Finding a suitable ionisation energy among films with (11-20) faces

The task was to find which of 13 films with (11-20) faces had an ionisation energy of 6.5 eV, within 0.1 eV. The ionisation energy was calculated with PBE in CP2K for one candidate at a time. For the geometry, structures that had previously been relaxed with PBEsol were used. The following table gives the band gap of the candidates, which had been calculated earlier.

| candidate | crystal structure | film | band gap (eV) |
|---|---|---|---|
| InBAs2(11-20) | P3m1 | 7.5 Å | 0.462 |
| K4TeSe(11-20) | R-3m | 8.3 Å | 1.684 |
| AlInP2(11-20) | R3m | 8.0 Å | 1.488 |
| AlGaAsN(11-20) | P3m1 | 3.6 Å | 2.285 |
| AlN(11-20) | P6_3/mmc | 16.5 Å | 2.127 |
| Zn2TeS(11-20) | R3m | 4.0 Å | 2.697 |
| Ge(11-20) | R-3 | 6.2 Å, H-capped | 1.076 |
| YAlO3(11-20) | R-3c | 7.9 Å | 4.027 |
| B2PN(11-20) | P3m1 | 10.1 Å | 0.490 |
| K2ZnCdBi2(11-20) | P-6m2 | 9.6 Å | 0.634 |
| GaAgO2(11-20) | P3m1 | 4.7 Å | 1.149 |
| GeSn2Te2S(11-20) | P3m1 | 8.4 Å | 0.636 |
| SrCaO2(11-20) | P-6m2 | 8.5 Å | 1.053 |

Earlier results for films with (11-20) faces showed that those with a larger band gap mostly had a higher ionisation energy, and this was used to guide the choice of candidates.

The search began with AlGaAsN(11-20). Its ionisation energy came out as 5.4 eV.

Since the result was below the target, I moved to a larger band gap and took Zn2TeS(11-20) (2.697 eV). This gave 5.7 eV.

A linear estimate based on the last two results gave a band gap of about 3.796 eV. The closest remaining candidate, YAlO3(11-20) at 4.027 eV, gave 6.6 eV.

Since this was close enough to 6.5 eV, this crystal was the one looked for and the search ended after three runs.